### Finding the strain along [1-100] under uniaxial stress that gives BN (P6_3/mmc) the wanted mean nearest-neighbour distance

For BN (P6_3/mmc), we search for the strain along [1-100] under uniaxial stress that gives a mean nearest-neighbour distance of 1.409 Å within 0.002 Å, calculating each setting with LDA in SIESTA 5.4.2. Keep in mind that calculations are available only at -3.6, -2.4, -1.2 and 0 %, so the answer has to be one of these settings.

The first run, at 0 %, gives 1.444 Å. So far the result is too high. Recall that stretching a crystal usually moves its atoms apart. Following that, we try -1.2 % next and obtain 1.432 Å. Fitting a straight line to the last two results suggests -3.5 %. Rounding to the nearest available setting, we run -3.6 % and get 1.410 Å. The result lies within the tolerance, and we are done.